At which pressure does the maximum zone-centre phonon frequency without LO shift of LiCl (rock salt) come to 280.98 cm⁻¹, within 5.00 cm⁻¹? This is determined with PBEsol in VASP. The accessible settings are limited to 0, 2.5, 5 and 7.5 GPa.

A first run at 0 GPa gives 208.62 cm⁻¹.

The value from the first run, made at an extreme setting, is below the target. The search therefore moves to the settings on one side, starting with 5 GPa, which gives 284.25 cm⁻¹.

The target of 280.98 cm⁻¹ is thus met within tolerance, after two runs.

Exactly 280.98 cm⁻¹ corresponds, by interpolation between runs, to about 4.78 GPa.